This search looks for the shear strain between [11-20] and [0001] giving Zr2Te3Se (P3m1) a mean nearest-neighbour distance of 2.817 Å, with a tolerance of 0.001 Å. Each run is a PBE+D3(BJ) calculation in VASP. We can run at 0, +1.5, +3 and +4.5 % and at no other settings.

Starting at 0 %, the result is 2.820 Å. As the opening run used the end-most setting and the result was too high, the search can only go one way from here. +1.5 % gave 2.817 Å. That is near enough to 2.817 Å. Search finished after two runs.